At which share of P replaced by As does the volume per atom of LiZnP (half-Heusler) reach 15.6 Å³, within 0.1 Å³? We answer this with PET-OMAD-S calculations in UPET. We pick the answer from 0, 25, 50, 75 and 100 %, because those are the only settings we can run.

Starting at 100 %, we obtain 16.9 Å³. We begin at the edge of the range and get a value that is too high. This leaves one direction open, so we continue with 50 % and obtain 16.0 Å³. The linear estimate from the last two runs points to about 28 %, so we run the nearest setting, 25 %, and get 15.6 Å³. That hits the target. The search ends at 25 % with 15.6 Å³, after three runs.

For reference, the next table shows each run from this page in the order in which it was made.

<table>
<tr><th>share replaced (%)</th><th>volume per atom (Å³)</th></tr>
<tr><td>100</td><td>16.9</td></tr>
<tr><td>50</td><td>16.0</td></tr>
<tr><td>25</td><td>15.6</td></tr>
</table>